Picking a crystal by maximum zone-centre phonon frequency without LO shift from among crystals of space group Pm-3m

The question here is which of 8 crystals of space group Pm-3m has a maximum zone-centre phonon frequency without LO shift of 122.8 cm⁻¹, within 10.0 cm⁻¹. We calculate the maximum zone-centre phonon frequency without LO shift one candidate at a time with SevenNet-0 in SevenNet 0.13.0. We start from what earlier calculations tell us about the bulk modulus of each candidate:

| candidate | bulk modulus (GPa) |
|---|---|
| SrSn3Te4 | 38 |
| Pd3PtSi8 | 121 |
| Co3PbC | 154 |
| Ca3InO | 52 |
| Ta3VC4 | 336 |
| V3CdN | 211 |
| HfTa3C4 | 318 |
| Mg3ZnO4 | 149 |

Earlier results for crystals of space group Pm-3m show that those with a higher bulk modulus mostly have a higher maximum zone-centre phonon frequency without LO shift, and we use this to guide the choice.

1. The first candidate is Pd3PtSi8, which gives 235.7 cm⁻¹.
2. Too high. Ca3InO, whose bulk modulus is 52 GPa, is lower in bulk modulus and gives 226.7 cm⁻¹.
3. The result exceeds the target. The next choice, SrSn3Te4, has a lower bulk modulus of 38 GPa and gives 121.1 cm⁻¹.

That settles it: this is the crystal we were looking for, found after three runs.